Exercise: which of 9 crystals of space group P-3m1 has a formation energy of -0.14 eV/atom, within 0.03 eV/atom? The formation energy is calculated with PBE+D4 in CP2K 2026.2, one candidate at a time.

The table lists the volume per atom for each candidate. These values come from earlier calculations.

| candidate | volume per atom (Å³) |
|---|---|
| Bi3Te2Se | 32.448 |
| Cd4CuAg7 | 18.715 |
| LiMg2Ag3 | 17.430 |
| In2SeS | 27.920 |
| Li2MgAg3 | 16.441 |
| Ba6Bi2PN | 38.619 |
| Cs3Sb2Cl9 | 33.888 |
| Bi3Te2S | 31.503 |
| Bi3Te2O | 28.158 |

Earlier results for crystals of space group P-3m1 show that those with a larger volume per atom mostly have a lower formation energy. We use this to choose the next candidate.

For In2SeS, the first candidate, we get -0.56 eV/atom. The result lies below the target. So we turn to LiMg2Ag3, which has a smaller volume per atom of 17.430 Å³. Its value is -0.16 eV/atom. The calculation for LiMg2Ag3 gives -0.16 eV/atom, within the tolerance. The answer is LiMg2Ag3, found after two runs.